## Which of the crystals that contain tin has the wanted effective electron mass

The target is an effective electron mass of 0.305 mₑ, within 0.008 mₑ, and the candidates are 9 crystals that contain tin. Calculations with SCAN in GPAW 26.7.0 are run for one of them at a time. From earlier calculations we already know the minimum direct gap of every candidate. They are collected here.

| candidate | structure | minimum direct gap (eV) |
|---|---|---|
| HfSnO3 | cubic perovskite | 2.12 |
| SiSn | zinc blende | 0.95 |
| Si2Sn2SO7 | Cm | 1.58 |
| CsSnBr3 | cubic perovskite | 0.67 |
| SnSiO4 | Cmmm | 3.09 |
| MgSn2SeS2 | I4/mmm | 0.90 |
| SiSn3O8 | R-3 | 2.20 |
| SnSiO4 | F-43m | 3.82 |
| SnC | zinc blende | 0.93 |

In earlier results for crystals that contain tin, the minimum direct gap and the effective electron mass mostly rise together: a larger minimum direct gap tends to come with a larger effective electron mass. This informs which candidate we take.

The first candidate is HfSnO3, and its effective electron mass comes out as 0.264 mₑ. That is too low, so we turn to a crystal with a larger minimum direct gap: SnSiO4 (Cmmm), whose minimum direct gap is 3.09 eV. It gives 0.298 mₑ. That matches the target of 0.305 mₑ, so this crystal is the one sought.